Target: a minimum direct gap of 1.097 eV ± 0.030 eV for ZnO (wurtzite). Parameter varied: thickness of a film with (10-10) faces. Method: PBEsol, SIESTA 5.4.2. The available settings are limited to 5.7, 8.5, 11.4 and 14.2 Å, and each run uses one of these.

Run 1, at 8.5 Å, gives 1.254 eV.

With the result above the target and only one point available, a probe at 5.7 Å follows and yields 1.570 eV.

Wrong direction, reversed. Next run at 11.4 Å: 1.105 eV.

This meets the target of 1.097 eV within the tolerance, and the search stops here.